**Selecting from crystals that contain zinc by mean nearest-neighbour distance**

We seek, among 12 crystals that contain zinc, a crystal with a mean nearest-neighbour distance of 2.0488 Å. A deviation of 0.0400 Å is accepted. Each candidate is calculated separately with r2SCAN+D3(BJ), using the unnamed code.

For every candidate, the mean atomic mass is already known. The table lists it.

```
candidate   structure  mean atomic mass (u)
ZnCd3TeSe3        R3m                    96
MgZnHgTe3        Imm2                   112
ZnGeSe3           R-3                    75
Sc2ZnO4        spinel                    31
Zn2Al2Se5       P-3m1                    64
Zn3CdSe4        P-43m                    78
ZnCdSeS           R3m                    72
ZnSe           P4/nmm                    72
ZnGe2H6        P2_1/c                    24
ZnSi2H6        P2_1/c                    14
Zn3CdTe4        P-43m                   102
Zn4Te2SeS        P3m1                    78
```

For crystals that contain zinc, earlier results indicate that the mean atomic mass and the mean nearest-neighbour distance tend to rise together. This informs which candidate to try.

A first calculation, for Zn4Te2SeS, gives a mean nearest-neighbour distance of 2.4600 Å. This is too high. The next candidate should have a lower mean atomic mass. We take Zn2Al2Se5, with a mean atomic mass of 64 u. It gives 2.4340 Å. The result lies above the target. We therefore turn to a crystal with a lower mean atomic mass: Sc2ZnO4, at 31 u. Its value is 2.0385 Å. The result matches the target of 2.0488 Å. This crystal is the one sought.